On the choice of biaxial strain in the (11-20) plane that gives AuSn (NiAs type) a desired mean nearest-neighbour distance

For AuSn (NiAs type), the aim is to find the biaxial strain in the (11-20) plane at which the mean nearest-neighbour distance comes to 2.8477 Å within 0.0030 Å. Calculations with r2SCAN, carried out in the unnamed code, settle the matter. The calculations, however, can be carried out only at the settings -1.6, -0.8, 0, +0.8 and +1.6 %, and the answer must therefore be sought among these values.

We begin at 0 %, where the calculation gives 2.8342 Å. It is known that stretching a crystal usually moves its atoms apart. With the current value too low, this fixes the side on which the search must continue, and the run with +1.6 % returned 2.8586 Å. On a linear estimate based on the last two runs the target lies at roughly +0.89 %. Of the settings available, +0.8 % comes closest, and there the result is 2.8463 Å. The value is within the tolerance, so the search stops at this point.